At which biaxial strain in its plane does the band gap of CaZnCl4 (single layer) come to 5.40 eV, to within 0.01 eV? We answer this question with HSE06@PBE calculations in GPAW. All structures entered the calculations in the form obtained from an earlier relaxation with PBE. The search is restricted to the settings at which runs can be performed, namely 0, +0.75, +1.5 and +3 %.

A first calculation at 0 % gives a value of 5.55 eV. The first run was made at the extreme setting, and the value obtained is too high. Only settings on one side remain, so +1.5 % is taken next. It gives 5.40 eV. The result is within the tolerance, so the target of 5.40 eV is met and no further runs are needed.